Question: at which biaxial strain in the (001) plane does the strain normal to the plane of Al2GaInN4 (Cm) reach −1.3 %, within 0.1 %? I answer it with PET-OMAD-S+D3(BJ) calculations in UPET. I can only run the calculations at -1.6, -0.8, +0.8 and +1.6 %.

The first setting I try is +0.8 %. Result: −0.7 %.

The value so far is too high. Since a crystal that is stretched in a plane usually gets thinner across it, I moved to +1.6 %, which gives −1.3 %.

This is close enough to −1.3 %, and the search ends.